### Target uniaxial stress for Al2B4Sb2As3P (Cm): scan of strain along [010] under uniaxial stress

The uniaxial stress of Al2B4Sb2As3P (Cm) is to reach 2.843 GPa within 0.600 GPa. The strain along [010] under uniaxial stress needed is found by calculations with HSE06 in the unnamed code. Only the settings -3, -1.5, +1.5 and +3 % are available for runs.

Run 1 at +3 %: 5.257 GPa. +1.5 % comes next, because the value is too high and more stretching needs more tensile stress. It yields 2.749 GPa.

The search is complete after two runs, as this result lies within tolerance. Exactly 2.843 GPa lies at about +1.56 %, interpolated between runs.